**A target substitution energy among point defects in crystals that contain aluminium**

We have 12 point defects in crystals that contain aluminium and want one whose substitution energy is 1.2 eV, plus or minus 0.2 eV. One candidate at a time, we calculate it with PET-MAD-S 1.6 in UPET. The table below lists the change in volume per atom for every candidate, taken from earlier calculations.

```
candidate    crystal structure                      defect  change in volume (%)
Al2InSb3                    Cm  Zn-doped, cell of 24 atoms                  -0.4
Al6CoNiCu2                P3m1  Li-doped, cell of 30 atoms                   0.8
MgAl3B8                 P6/mmm  Pb-doped, cell of 48 atoms                   4.0
YAl4GaN6                    Cm  Pb-doped, cell of 24 atoms                   4.4
Al2Ga3As2P3                 Cm   S-doped, cell of 30 atoms                  -0.7
Sc5AlN6                   C2/m  In-doped, cell of 24 atoms                   1.2
AlInCdO4                  Imma  Sb-doped, cell of 28 atoms                   0.2
ZnAl4Pd                   I422  Cd-doped, cell of 24 atoms                   2.7
AlGaO3                     R3c  Ge-doped, cell of 40 atoms                   0.8
Al4PN3                    P3m1   S-doped, cell of 32 atoms                   0.1
LiAl                     Fd-3m  Ag-doped, cell of 32 atoms                   0.2
Al2AsP                   P-4m2   S-doped, cell of 32 atoms                  -0.8
```

We can lean on what is known for point defects in crystals that contain aluminium. There, those with a larger change in volume per atom have mostly shown a higher substitution energy, and this guides the choice.

So we try S-doped Al4PN3 first, and the substitution energy is -1.4 eV. The result is below the target, so we pick a crystal with a larger change in volume per atom, namely Cd-doped ZnAl4Pd at 2.7 %, and get 1.1 eV. Since the result is within the tolerance of the target value, this is the crystal we wanted.